Finding the biaxial strain in the (0001) plane that gives GaBP2 (P3m1) a chosen phonon-limited hole mobility at 300 K normal to the strained plane

To find where the phonon-limited hole mobility at 300 K normal to the strained plane of GaBP2 (P3m1) equals 361.19 cm²/(V s) within 2.00 cm²/(V s), we vary the biaxial strain in the (0001) plane and calculate each setting with PBEsol in Quantum ESPRESSO. The mobility also draws on other calculations: HSE06 bands from VASP, and GGA electron–phonon couplings from Quantum ESPRESSO. We compute this quantity only at 0, +1, +2 and +3 %.

We start at 0 % and obtain 388.74 cm²/(V s). The search starts at one end of the range, where the value turns out too high. The remaining settings all lie on one side, and the run with +1 % returns 376.36 cm²/(V s).

A linear estimate from the last two runs puts the target near +2.2 %, so we run at +2 %, the closest available setting, and obtain 360.05 cm²/(V s). This result lies within the tolerance, and the search ends.